The task was to find the isotropic strain at which the band gap of ZnO (wurtzite) reached 0.69 eV, within 0.01 eV. This was answered with calculations using PBE in the unnamed plane-wave code. Runs could be carried out only at -1.02, -0.28, 0, +1.2 and +5.34 %.

The first run, at 0 %, gave 0.74 eV. This came out too high, but one run alone did not show the direction, so a second run followed at +1.2 %, giving 0.69 eV. That result was close enough to 0.69 eV, so the search stopped after two runs.